I searched 13 crystals of three elements for a minimum direct gap of 1.675 eV, with a tolerance of 0.200 eV, calculating one candidate at a time with PBE0@PBE in GPAW. The structures were relaxed beforehand with PBEsol, not with the method used for these values.

The table below gives the known mean atomic mass of each candidate.

<table>
<tr><th>candidate</th><th>structure</th><th>mean atomic mass (u)</th></tr>
<tr><td>Ge5SnN8</td><td>I-4</td><td>42.42</td></tr>
<tr><td>TaNbSe5</td><td>Pmm2</td><td>95.53</td></tr>
<tr><td>Al3GaO6</td><td>Pm</td><td>24.67</td></tr>
<tr><td>AlGa2N3</td><td>Immm</td><td>34.74</td></tr>
<tr><td>LaP3O9</td><td>C222_1</td><td>28.91</td></tr>
<tr><td>Hf2SiN4</td><td>R3m</td><td>63.01</td></tr>
<tr><td>SrCaO4</td><td>I422</td><td>31.95</td></tr>
<tr><td>K2SnBr6</td><td>Fm-3m</td><td>75.15</td></tr>
<tr><td>CdPbSe2</td><td>R-3m</td><td>119.39</td></tr>
<tr><td>LiZnN</td><td>half-Heusler</td><td>28.78</td></tr>
<tr><td>Al5GaAs6</td><td>Pm</td><td>54.51</td></tr>
<tr><td>ZnCdTe2</td><td>P3m1</td><td>108.25</td></tr>
<tr><td>Si2CN4</td><td>P2_1/m</td><td>17.74</td></tr>
</table>

I chose the next candidate using a trend from earlier results: for crystals of three elements, a higher mean atomic mass mostly means a smaller minimum direct gap. First I calculated ZnCdTe2 and got 2.274 eV. This is too high, so a crystal with a higher mean atomic mass is next: CdPbSe2, with 119.39 u. It gives 1.655 eV. So this crystal is the answer, after two runs.